Screening crystals of space group C2 by Young's modulus

Which of the 10 crystals of space group C2 has a Young's modulus of 302.0 GPa, give or take 10.0 GPa? I checked one candidate at a time with GFN1-xTB calculations in tblite. I have listed the mean nearest-neighbour distance for every candidate below, as known from earlier calculations.

```
candidate     mean nearest-neighbour distance (Å)
B5As2P3                                      1.99
Si2Ge5Sn2Pb                                  2.51
ScAlGa2In4N8                                 2.00
Al2Ga2SbAs3                                  2.45
In6SbAsP4                                    2.60
Si5SnC6                                      1.93
Al2AsP                                       2.39
Ga3In2P5                                     2.45
Al2Ga4SbAs4P                                 2.46
SiGe7Sn2C10                                  1.97
```

To choose, I relied on what earlier results show for crystals of space group C2: where the mean nearest-neighbour distance is larger, the Young's modulus is mostly lower.

Starting with In6SbAsP4, I got a Young's modulus of 47.7 GPa.

To bring the value up, I chose Si5SnC6, with a smaller mean nearest-neighbour distance of 1.93 Å, and it gave 304.8 GPa.

This one fits, and the search ended after two runs.